Which of 12 crystals of two elements has a minimum direct gap of 2.33 eV, to within 0.09 eV? The minimum direct gap is calculated for one candidate after another with HSE06+D3(BJ) in VASP.

Known values of mean atomic mass for the candidates are collected below.

```json
[
  {"candidate": "CdSe", "structure": "wurtzite", "mean atomic mass (u)": 95.7},
  {"candidate": "InS", "structure": "R3m", "mean atomic mass (u)": 73.4},
  {"candidate": "CrO2", "structure": "R3m", "mean atomic mass (u)": 28.0},
  {"candidate": "CdSe", "structure": "P6_3/mmc", "mean atomic mass (u)": 95.7},
  {"candidate": "H4C5", "structure": "P2_1/c", "mean atomic mass (u)": 7.1},
  {"candidate": "MoO2", "structure": "R3m", "mean atomic mass (u)": 42.6},
  {"candidate": "SnS2", "structure": "P6_3mc", "mean atomic mass (u)": 60.9},
  {"candidate": "CdSe", "structure": "NiAs type", "mean atomic mass (u)": 95.7},
  {"candidate": "Se2C", "structure": "rutile", "mean atomic mass (u)": 56.7},
  {"candidate": "HgS", "structure": "P3_221", "mean atomic mass (u)": 116.3},
  {"candidate": "CdSe", "structure": "zinc blende", "mean atomic mass (u)": 95.7},
  {"candidate": "CS2", "structure": "rutile", "mean atomic mass (u)": 25.4}
]
```

For crystals of two elements, earlier results indicate that minimum direct gap mostly falls where mean atomic mass is higher. The search uses this to pick candidates. A first calculation on CdSe (P6_3/mmc) yields 1.47 eV. Too low. Next is SnS2, whose mean atomic mass of 60.9 u is lower, with a result of 2.38 eV. The search is complete after two runs, since this crystal meets the target.